This search looked for a band gap of 3.34 eV, within 0.10 eV, among 16 crystals of space group Cm. The band gap was computed candidate by candidate with PBEsol in SIESTA.

For all candidates, the mean atomic mass was known beforehand:

```
candidate     mean atomic mass (u)
Al3GaTe2S4                    53.4
ScIn3B2N6                     41.3
MgZrAl4N6                     25.6
Ga2B4P3N3                     26.5
Sc3GaN4                       32.6
K4AgAuSbP                     76.7
Ge2Bi2S5                      80.4
TaNb2VP4                      67.7
TaWMo2As6                    100.6
ZnCdHg3Te4Se                 136.9
AlGa4Sb4As                    86.8
YScGaN3                       40.9
Y2AlGaN4                      41.3
BaSr3Cu4O8                    48.9
Cd6Te3SeS2                   100.0
Ge3SnTe4                     105.9
```

Earlier results for crystals of space group Cm showed that those with a higher mean atomic mass mostly had a smaller band gap. This trend guided the choice of candidates.

1. The search began with ZnCdHg3Te4Se, which gave 0.00 eV.
2. Too low. A lower mean atomic mass was sought, and MgZrAl4N6, at 25.6 u, gave 3.27 eV.

With this result inside the tolerance, the crystal was identified and no further candidates were examined. The search used two runs.